Which of 17 crystals that contain manganese has a density of 7.63 g/cm³, within 0.20 g/cm³? The density is calculated for one candidate at a time with PET-OMat-S in UPET.

For all candidates the mean atomic mass is available in advance:

```json
[
  {"candidate": "MnPd7", "structure": "Cmmm", "mean atomic mass (u)": 99.98},
  {"candidate": "MnCd4Te4Se", "structure": "R3m", "mean atomic mass (u)": 109.39},
  {"candidate": "Mn3PtRu2Sb3", "structure": "P3m1", "mean atomic mass (u)": 103.03},
  {"candidate": "TiMn5Sn2", "structure": "Amm2", "mean atomic mass (u)": 70.00},
  {"candidate": "MnPt3", "structure": "Cu3Au type", "mean atomic mass (u)": 160.04},
  {"candidate": "Mn2ZnCd3O6", "structure": "Cm", "mean atomic mass (u)": 50.71},
  {"candidate": "VMn2", "structure": "CdI2 type", "mean atomic mass (u)": 53.61},
  {"candidate": "MnIrSi", "structure": "Pnma", "mean atomic mass (u)": 91.75},
  {"candidate": "MnCo2NiB2", "structure": "Cm", "mean atomic mass (u)": 42.19},
  {"candidate": "NbMnGa2", "structure": "Pmn2_1", "mean atomic mass (u)": 71.82},
  {"candidate": "Mn3ZnSe3S", "structure": "Pm", "mean atomic mass (u)": 62.40},
  {"candidate": "MnGaCo2", "structure": "Heusler", "mean atomic mass (u)": 60.63},
  {"candidate": "Mn2ZnO4", "structure": "Imma", "mean atomic mass (u)": 34.18},
  {"candidate": "Ba2ZrMnO6", "structure": "P4/mmm", "mean atomic mass (u)": 51.68},
  {"candidate": "MnCo2Ni", "structure": "P4mm", "mean atomic mass (u)": 57.87},
  {"candidate": "MnGa2GeO6", "structure": "P-6m2", "mean atomic mass (u)": 36.30},
  {"candidate": "MnS", "structure": "rock salt", "mean atomic mass (u)": 43.50}
]
```

Earlier results for crystals that contain manganese show that those with a higher mean atomic mass mostly have a higher density. This guides the choice of candidate.

Starting with Mn3PtRu2Sb3, one obtains 8.95 g/cm³. The result exceeds the target. The next candidate is therefore MnIrSi, whose mean atomic mass is lower at 91.75 u, and it yields 10.86 g/cm³. Against expectation, the result for MnIrSi is further off, and the mean atomic mass alone cannot be relied upon. With the result above the target, MnCo2Ni follows, having a mean atomic mass of 57.87 u, which is lower. Its result is 8.87 g/cm³. From the last two results, a linear estimate suggests a mean atomic mass of about 36.76 u. The remaining candidate nearest to this is MnGa2GeO6 (36.30 u), giving 5.25 g/cm³. A straight line through the last two results puts the target at a mean atomic mass of about 50.48 u. Of the candidates left, Mn2ZnCd3O6 comes nearest (50.71 u), and it gives 5.53 g/cm³. The result falls short of the target. The next candidate is therefore VMn2, whose mean atomic mass is higher at 53.61 u, and it yields 7.62 g/cm³. With the target of 7.63 g/cm³ met within the tolerance, the search ends here, after six runs, with this crystal.